**Finding the biaxial strain in the (0001) plane that gives Si7Ge (R3m) a chosen minimum direct gap**

The aim is a minimum direct gap of 1.02 eV for Si7Ge (R3m), within 0.04 eV, and the setting to vary is the biaxial strain in the (0001) plane. Each run is an LDA calculation in SIESTA 5.4.2. Runs are possible at -2, -1, 0, +1 and +2 %, and at no other settings.

The first run, at 0 %, gives 1.26 eV. So far the result is too high, but one point alone does not show the direction. At -2 % I obtain 1.55 eV. If the value changed linearly, the target would be reached at about +1.7 %. The closest available setting is +2 %. It gives 0.73 eV. From a straight line through the two latest points I estimate about +0.6 %. So I run at +1 %, the nearest setting available, and find 1.00 eV. That meets the target 1.02 eV within the tolerance, and I stop.